The question was at which biaxial strain in the (001) plane the basal-plane phonon-limited resistivity at 300 K of ScAs (rock salt) reaches 22.51 μΩ cm, to within 0.40 μΩ cm. I've tried to answer it with r2SCAN calculations in the unnamed code. I should mention that I'm limited to -2, -1, +1 and +2 %, and runs at any other setting aren't possible.

A first calculation at −2 % came out at 14.26 μΩ cm. The opening run took the setting at one limit of the range and fell short. Every remaining candidate therefore lay on one side, and −1 % came next, giving 15.69 μΩ cm. The last step helped but fell short, so the next run went further, to +1 %. The result was 19.76 μΩ cm. A straight line through the last two runs reaches the target at about +2.4 %. The nearest available setting is +2 %, which gave 22.48 μΩ cm. That falls within the tolerance, so no further runs were needed.